Finding the strain along [11-20] under uniaxial stress that gives HfSe2 (CdI2 type) a chosen volume per atom

For HfSe2 (CdI2 type), what strain along [11-20] under uniaxial stress gives a volume per atom of 24.44 Å³ within 0.02 Å³? Calculations with rev-vdW-DF2, done in VASP 6.6.1, will tell us. Keep in mind that the search is limited to the settings -2.4, -1.6, -0.8 and 0 %, because runs can only be carried out at these.

Our first calculation is at 0 %. The result is 24.83 Å³. The result so far is too high. Since stretching a crystal usually gives it more volume, the next setting should lie on the side that corrects this, so we ran -0.8 %, which gave 24.70 Å³.

A straight line through the last two runs reaches the target at about -2.40 %. The nearest available setting is -2.4 %, which gives 24.44 Å³. The value is within the tolerance, which completes the search after three runs.